## The change in volume per atom across point defects in crystals that contain arsenic: locating a target value

We search 8 point defects in crystals that contain arsenic for one with a change in volume per atom of 4.403 % within 0.200 %, calculating change in volume per atom with LAK in VASP for one candidate at a time.

For each candidate, the distance to the site's neighbours is available from earlier calculations and is given in the table below.

| candidate | crystal structure | defect | mean distance to neighbours (Å) |
|---|---|---|---|
| Al3SbAs2 | P3m1 | 16.7% Be | 2.4096 |
| Ga2In3As5 | I-4m2 | 10% Te | 2.9248 |
| In5As2P3 | I-4m2 | 10% Si | 2.3705 |
| TiAs | P6_3/mmc | Ge-doped, cell of 32 atoms | 2.5680 |
| GaInAsN | P3m1 | Sn-doped, cell of 32 atoms | 2.7336 |
| NiIrAs | P4/nmm | 25% Cu | 2.6556 |
| AlInAsP | R3m | Ge-doped, cell of 32 atoms | 2.5845 |
| Ga4SbAs3 | P3m1 | Pb-doped, cell of 32 atoms | 2.8258 |

Candidates are ordered using a trend found earlier for point defects in crystals that contain arsenic, in which a larger distance to the site's neighbours mostly goes with a larger change in volume per atom.

1. Initial candidate: In5As2P3 with 10% Si, with -2.279 %.
2. The value falls short of the target. Pb-doped Ga4SbAs3, whose distance to the site's neighbours is larger at 2.8258 Å, is calculated next. It gives 2.707 %.
3. The last value lies below the target. Moving to a larger distance to the site's neighbours, Ga2In3As5 with 10% Te (2.9248 Å) is calculated, and 4.318 % is obtained.

The crystal therefore matches the target of 4.403 % within tolerance, after three runs.